This entry records a search for the biaxial strain in the (110) plane that brings the in-plane stress of Hf3NbO8 (P-4m2) to 5.0 GPa, with a tolerance of 0.6 GPa. Each run uses PBE in VASP. Results can only be obtained for -1.6, -0.8, +0.8 and +1.6 %.

At +0.8 %, the first calculation gives 2.8 GPa. At this stage the result is too low. It is known that more stretching needs more tensile stress, so the search moved to +1.6 %, which gave 5.3 GPa. This lies within the tolerance, so the search ends here.